# Screening of films that contain tellurium for a target ionisation energy

From 11 films that contain tellurium, a crystal with an ionisation energy of 6.616 eV, within 0.060 eV, was sought. Each candidate was calculated individually with PBE in VASP 6.6.1. Earlier calculations had given the mean nearest-neighbour distance of every candidate. These values are collected in the following table.

| candidate | crystal structure | film | mean nearest-neighbour distance (Å) |
|---|---|---|---|
| ZnCdTe2(11-20) | R3m | 4.5 Å | 2.653 |
| InSb3Te4Se2(010) | Cm | 8.4 Å | 2.724 |
| ZnCdTeSe(11-20) | P3m1 | 4.3 Å | 2.517 |
| MgZnTe2(110) | Pmc2_1 | 11.6 Å | 2.669 |
| CsLiTeO4(100) | I-4 | 12.1 Å | 2.013 |
| MgTe(10-10) | P6_3mc | 12.0 Å | 2.747 |
| Na2Ag4Te3(110) | – | 8 Å, Ag at the surface | 2.906 |
| Sb2Te2S(010) | C2/m | 4.1 Å | 2.610 |
| TeO2(001) | P2_12_12_1 | 8.8 Å | 1.882 |
| Mg5Te3Se2(100) | C2/m | 18.3 Å | 2.753 |
| Hg2TeSe(11-20) | R3m | 6.9 Å | 2.708 |

Earlier results for films that contain tellurium had shown a tendency for those with a larger mean nearest-neighbour distance to have a lower ionisation energy, and the search made use of this.

Starting with Sb2Te2S(010), we obtained 5.165 eV. The result was too low, so a crystal with a smaller mean nearest-neighbour distance was chosen next: TeO2(001), with a mean nearest-neighbour distance of 1.882 Å. It gave 6.920 eV. A straight line through the last two results placed the target at a mean nearest-neighbour distance of about 2.008 Å. Of the remaining candidates, CsLiTeO4(100) came closest (2.013 Å) and gave 6.651 eV. This crystal was therefore the one sought, and the search ended.